Tuning the minimum direct gap of YSc6InN8 (Cmmm) by biaxial strain in the (001) plane

Calculations with PBE in VASP are used to determine the biaxial strain in the (001) plane at which YSc6InN8 (Cmmm) has a minimum direct gap of 0.312 eV, within 0.007 eV. Because the runs were restricted to 0, +1.5, +3 and +4.5 %, intermediate settings are not considered here.

For the first run, at 0 %, the value obtained is 0.446 eV. Because the opening run at the extreme end of the range already produced a value above the target, the search could move in one direction only. At +3 % the result was 0.372 eV.

According to a linear estimate from the last two runs, the target lies at about +5.4 %. A run at the nearest available setting, +4.5 %, gives 0.310 eV. This lies within the tolerance, and the search ends.

The runs described above are listed below in the order in which they were carried out.

```
strain (%)	minimum direct gap (eV)
0	0.446
3	0.372
4.5	0.310
```